Target: a minimum direct gap of 4.724 eV for CsRbCl2 (P4/mmm), within 0.010 eV. The setting varied is biaxial strain in the (001) plane, and each run is carried out with PW91 in FLEUR MaX-R8.1. These calculations start from structures that had already been relaxed with PBE. Only the settings -1, 0, +1 and +2 % are available for runs in this workflow.

We start at 0 %, which gives 4.923 eV. This is too high, and one run does not show which way to go, so a second run is made at +1 %. It gives 4.827 eV. A linear estimate from the last two results puts the target at roughly +2.1 %, so the next run is at +2 %. It gives 4.728 eV. That is within the tolerance of the target value, and no further runs are needed.

For reference, the runs are tabulated below in the sequence in which they were made.

| strain (%) | minimum direct gap (eV) |
|---|---|
| 0 | 4.923 |
| 1 | 4.827 |
| 2 | 4.728 |